Calculations with PBEsol, run in SIESTA, are used to find the share of As replaced by P that brings the lattice parameter a of PdAs2 (C2/c) to 6.891 Å, allowing 0.009 Å either way. The choice is limited, as the calculations can be carried out only at 0, 25, 50, 75 and 100 %.

At 100 %, the starting point, the result is 6.750 Å. The search began at an extreme setting, and the result came out too low. That leaves settings on one side only. Trying 50 % next gives 6.853 Å. A straight line through the last two runs reaches the target at about 32 %. The nearest available setting is 25 %, which gives 6.891 Å. That lies within the tolerance, and no further runs are needed.